One candidate at a time, PET-OMat-S calculations in UPET give the bulk modulus of 13 crystals of space group R3m, with the aim of reaching 64.8 GPa within 6.0 GPa. The table below collects the mean nearest-neighbour distance of the candidates, as found in earlier calculations.

<table>
<tr><th>candidate</th><th>mean nearest-neighbour distance (Å)</th></tr>
<tr><td>Ga2AsP</td><td>2.411</td></tr>
<tr><td>KVSe2</td><td>2.765</td></tr>
<tr><td>AlHgSbSe</td><td>2.575</td></tr>
<tr><td>CrCd2Pt2Ru</td><td>2.656</td></tr>
<tr><td>Si4SnC5</td><td>1.910</td></tr>
<tr><td>Li2IBr</td><td>2.605</td></tr>
<tr><td>NbCrCN</td><td>2.098</td></tr>
<tr><td>Ga3InSb4</td><td>2.710</td></tr>
<tr><td>Zr2Hf2N3</td><td>2.264</td></tr>
<tr><td>CdCuS2</td><td>2.357</td></tr>
<tr><td>HgZnTe2</td><td>2.733</td></tr>
<tr><td>SrZrPd2Bi2</td><td>2.810</td></tr>
<tr><td>LiFe3Co3Si2Ge2</td><td>2.383</td></tr>
</table>

Since earlier results for crystals of space group R3m show that those with a larger mean nearest-neighbour distance mostly have a lower bulk modulus, the mean nearest-neighbour distance of each candidate offered a guide to where its bulk modulus would lie. KVSe2 is calculated first. Its bulk modulus is 42.3 GPa. The result lies below the target. The next candidate therefore has a smaller mean nearest-neighbour distance: Ga3InSb4, at 2.710 Å, which gives 39.6 GPa. Against the rule of thumb, Ga3InSb4 took the result further from the target. The mean nearest-neighbour distance is therefore not all that matters, and the search proceeds. With the value too low, a candidate with a smaller mean nearest-neighbour distance follows. CrCd2Pt2Ru, whose mean nearest-neighbour distance is 2.656 Å, gives 49.6 GPa. The result is too low. Turning to a smaller mean nearest-neighbour distance, the next candidate is AlHgSbSe (2.575 Å), which gives 41.9 GPa. With AlHgSbSe, the result moved in the wrong direction, so the mean nearest-neighbour distance does not fully determine the outcome. The search continues from here. With the value too low, a candidate with a smaller mean nearest-neighbour distance follows. Ga2AsP, whose mean nearest-neighbour distance is 2.411 Å, gives 65.8 GPa. The target is reached with Ga2AsP, at 65.8 GPa. In total, five runs were made.